The work function of films with (100) faces that contain phosphorus compared with a target value

A crystal with a work function of 5.217 eV, to within 0.040 eV, is to be found among 13 films with (100) faces that contain phosphorus. Each candidate is calculated in turn with PBEsol in GPAW. The following table lists the candidates together with their mean nearest-neighbour distance, taken from earlier calculations.

```
candidate,crystal structure,film,mean nearest-neighbour distance (Å)
CoP(100),–,"8 Å, P at the surface",2.1838
AlIn4SbP4(100),I-4,4.7 Å,2.4913
RuP2(100),Pnnm,10.2 Å,2.2502
Co3BP2(100),–,"8 Å, B at the surface",2.1049
AlBP2(100),C2/m,17.6 Å,2.0053
Mo2AsP(100),Pmn2_1,9.8 Å,2.4213
In3SbP2(100),–,"8 Å, P at the surface",2.8784
NbPSe(100),Immm,5.1 Å,2.4331
Mn3AsP2(100),–,"8 Å, As at the surface",2.2962
Mn3BP2(100),–,"8 Å, B at the surface",2.1505
BaRh2AsP(100),I4mm,5.9 Å,2.5108
Ta2AsP(100),Imm2,10.1 Å,2.4904
SnP(100),I4mm,11.5 Å,2.5921
```

The choice was guided by earlier results for films with (100) faces that contain phosphorus, in which the work function is mostly smaller where the mean nearest-neighbour distance is larger.

First, Mo2AsP(100) is calculated, giving a work function of 4.428 eV.

A crystal with a smaller mean nearest-neighbour distance is required, as the last value is too low. AlBP2(100), whose mean nearest-neighbour distance is 2.0053 Å, yields 5.317 eV.

A straight line through the last two results puts the target at a mean nearest-neighbour distance of about 2.0521 Å. Of the remaining candidates, Co3BP2(100) comes closest with 2.1049 Å, and it gives 5.203 eV.

The target 5.217 eV is thereby met, so this crystal was taken as the one looked for.